The target was a minimum direct gap of 2.603 eV, within 0.080 eV, among 14 crystals that contain scandium. Calculations used r2SCAN in VASP, one candidate at a time.

For reference, the candidates' mean nearest-neighbour distances from earlier calculations were as follows.

<table>
<tr><th>candidate</th><th>structure</th><th>mean nearest-neighbour distance (Å)</th></tr>
<tr><td>Sc3AlIn3N7</td><td>Cm</td><td>2.2023</td></tr>
<tr><td>Ba4Y2ScGaSe10</td><td>Cm</td><td>2.7805</td></tr>
<tr><td>ScTaPb2O6</td><td>P4/mmm</td><td>2.1449</td></tr>
<tr><td>Lu2ScInN4</td><td>I-4m2</td><td>2.3037</td></tr>
<tr><td>Sc4AlIn3N8</td><td>Pm</td><td>2.2173</td></tr>
<tr><td>YScSi2O7</td><td>C2</td><td>1.7258</td></tr>
<tr><td>YScO3</td><td>cubic perovskite</td><td>2.1627</td></tr>
<tr><td>YSc4GaN6</td><td>P2/m</td><td>2.2355</td></tr>
<tr><td>KScTi2O6</td><td>Fm-3m</td><td>2.0829</td></tr>
<tr><td>ScZn2Se3F</td><td>P-6m2</td><td>2.5074</td></tr>
<tr><td>Sc2AlIn3N6</td><td>Fmmm</td><td>2.1914</td></tr>
<tr><td>YSc2AlN4</td><td>Pmm2</td><td>2.2071</td></tr>
<tr><td>Sc3Al2N5</td><td>C2/m</td><td>2.0784</td></tr>
<tr><td>Sc2GaInN4</td><td>C2/m</td><td>2.2060</td></tr>
</table>

Among crystals that contain scandium, a larger mean nearest-neighbour distance had mostly gone with a smaller minimum direct gap in earlier results. The search used this as a guide, within crystals that contain scandium only. First, KScTi2O6 was calculated. Its minimum direct gap came out as 1.510 eV. Below target, so the search moved to a smaller mean nearest-neighbour distance: YScSi2O7 (1.7258 Å) gave 5.491 eV. Linear estimate of the mean nearest-neighbour distance at the target: about 1.9849 Å. Nearest remaining candidate: Sc3Al2N5 (2.0784 Å). Result: 1.833 eV. The search, aimed at 2.603 eV, stopped with no candidate left to try in the indicated range. The data collected and the rule guiding the search put the mean nearest-neighbour distance of the wanted crystal between 1.7258 Å and 2.0784 Å. The closest value obtained was 1.833 eV, for Sc3Al2N5.